## Control of the Young's modulus of AlBN2 (R3m) through the biaxial strain in the (0001) plane

I searched for the biaxial strain in the (0001) plane at which the calculated Young's modulus of AlBN2 (R3m) equals 383.5 GPa within 5.0 GPa. All runs used PBEsol in Quantum ESPRESSO. I could run the calculations only at the following settings: -1.5, 0, +1.5 and +3 %.

At 0 %, the first calculation yielded 364.1 GPa. The result lay below the target, and with only one run the direction was unclear. A run at +1.5 % gave 331.5 GPa. The last two runs, joined by a straight line, point to about -0.9 %. I therefore calculated at -1.5 % and obtained 386.1 GPa. This is within the tolerance, so the search ended there after three runs.